The question is at which pressure the lattice parameter c of GaCuSeS (Cc) reaches 6.5572 Å, within 0.0100 Å. I answered it with calculations using PET-OMat-S in UPET. Settings other than 0, 2, 4 and 8 GPa could not be run, so only those values are covered.

The first run, at 0 GPa, gives 6.6770 Å. Given that pressure usually shortens the lattice parameters and that the result is too high, 4 GPa is next. That run returned 6.5566 Å. Close enough: the result is within tolerance, and two runs were needed in total.